## A search for density among crystals of the CsCl type that contain molybdenum

Among 10 crystals of the CsCl type that contain molybdenum, which one reaches a density of 14.61 g/cm³, within 0.30 g/cm³? Calculations with EAM in LAMMPS go through them one at a time.

Each candidate's mean atomic mass is already available. Here they are.

| candidate | mean atomic mass (u) |
|---|---|
| NiMo | 77 |
| PtMo | 146 |
| AgMo | 102 |
| WMo | 140 |
| FeMo | 76 |
| TaMo | 138 |
| CoMo | 77 |
| TiMo | 72 |
| AuMo | 146 |
| ZrMo | 94 |

Among crystals of the CsCl type that contain molybdenum, a higher mean atomic mass has mostly gone with a higher density in earlier results. That is used here to pick candidates.

1. The first candidate is PtMo, with a density of 15.24 g/cm³.
2. The result is above the target. Moving to a lower mean atomic mass, we try WMo (140 u), which gives 14.61 g/cm³.

This crystal meets the target, so the search is done.